Choosing among crystals of space group Pm-3m by maximum zone-centre phonon frequency without LO shift

We have 14 crystals of space group Pm-3m. We look for one with a maximum zone-centre phonon frequency without LO shift of 402.6 cm⁻¹, within 10.0 cm⁻¹. Each candidate is calculated separately with SevenNet-l3i5, using SevenNet 0.13.0. Each candidate's bulk modulus is known from earlier calculations and is shown in the table.

```
candidate  bulk modulus (GPa)
MgSc3O                    101
Cd3SiO                     65
ZnCu3O4                   168
Ti3InN4                   280
La3ZrO                     62
Ca3ZnO4                   117
Hf3CrN4                   239
Y4PN3                     113
Ca3SnO                     57
VNi3N                     239
VFe3N                     151
AlFe3C                    200
Sc3CuO                     89
Sr3MgO                     31
```

For crystals of space group Pm-3m, earlier results link the two properties: a higher bulk modulus mostly comes with a higher maximum zone-centre phonon frequency without LO shift. This tells us which candidate to try. The first candidate is MgSc3O. Its maximum zone-centre phonon frequency without LO shift comes out as 302.9 cm⁻¹. Too low. We move to a higher bulk modulus and choose VFe3N (151 GPa). This gives 563.5 cm⁻¹. A straight line through the last two results puts the target at a bulk modulus of about 120 GPa. Of the crystals left, Ca3ZnO4 comes nearest, with 117 GPa. It gives 403.8 cm⁻¹. This crystal meets the target of 402.6 cm⁻¹. We stop after three runs.